# Target longitudinal speed of sound: candidates among crystals of three elements

The aim is to find, among 11 crystals of three elements, one with a longitudinal speed of sound of 3.7 km/s to within 0.1 km/s. Each candidate is calculated in turn with PET-OMat-S in UPET. Below is the mean nearest-neighbour distance of each candidate, as obtained in earlier calculations.

```
candidate  structure  mean nearest-neighbour distance (Å)
WSnO5             Cc                                 1.91
BeSnSe2         R-3m                                 2.65
Mn4Co3Ni      P4/mmm                                 2.48
ZrMoN2           P-6                                 2.11
Cu4AgS4        P-3m1                                 2.28
AlMo3C2     P6_3/mmc                                 2.23
CuAgSn2        P-3m1                                 2.72
AgSbS2           R3m                                 2.59
NaAuCl2       P4/mmm                                 2.75
Si9Ge2Sn          Cm                                 2.39
TaRhRu2       P4/mmm                                 2.75
```

Among crystals of three elements, a larger mean nearest-neighbour distance has mostly gone with a lower longitudinal speed of sound in earlier results, and the search uses this as a guide. The first result, for CuAgSn2, is 3.2 km/s. Since the value is below the target, we turn to BeSnSe2, with a smaller mean nearest-neighbour distance of 2.65 Å. It returns 3.8 km/s. This crystal falls within the tolerance and is therefore the match. The search took two runs.